# Finding the biaxial strain in the (001) plane that gives CoSi2 (fluorite) a chosen in-plane stress

Our task concerns CoSi2 (fluorite). We look for the biaxial strain in the (001) plane at which its in-plane stress is 1.487 GPa, within 0.300 GPa. The calculations use PBEsol and run in CP2K 2026.2. Keep in mind that only a few settings are available. They are -1.5, -0.75, +0.75 and +1.5 %.

Our starting point is +1.5 %. There the calculation gives 3.303 GPa.

The current value is too high. Here the physics helps, since more stretching needs more tensile stress. The next setting is therefore +0.75 %. It gives 1.635 GPa. That is what we wanted. The target of 1.487 GPa is reached within the tolerance, and the search ends after two runs.